Which of 14 crystals that contain aluminium has a minimum direct gap of 1.51 eV within 0.20 eV is determined by WC calculations in SIESTA 5.4.2, one candidate at a time. Before the calculations, each structure was relaxed with r2SCAN. Known values of the mean atomic mass for the candidates:

```
candidate	mean atomic mass (u)
Ga3AlN4 (Cm)	36.5
AlGaIn2N4 (R3m)	47.8
ScAlInN3 (P3m1)	38.1
AlGa3As2P2 (R3m)	56.0
BaAlBO3F2 (P-62c)	32.6
Al2In2AsP3 (R3m)	56.4
AlIn2BN4 (I-4)	40.4
AlAsO4 (I-4)	27.7
Na3AlF6 (Fm-3m)	21.0
LaYAl2O6 (Imm2)	37.8
AlInO3 (R3c)	38.0
AlGa2InP4 (Cm)	50.6
Ga3AlAs4 (P-43m)	67.0
NbAlPb2O6 (Pmm2)	63.0
```

For crystals that contain aluminium, earlier results show that a higher mean atomic mass mostly goes with a smaller minimum direct gap, and the choice of candidates follows this.

The search begins with Ga3AlAs4, at 0.74 eV.

Too low, so we move to a lower mean atomic mass: NbAlPb2O6, with 63.0 u, gives 1.58 eV.

The result is within tolerance, and the search ends with this crystal after two runs.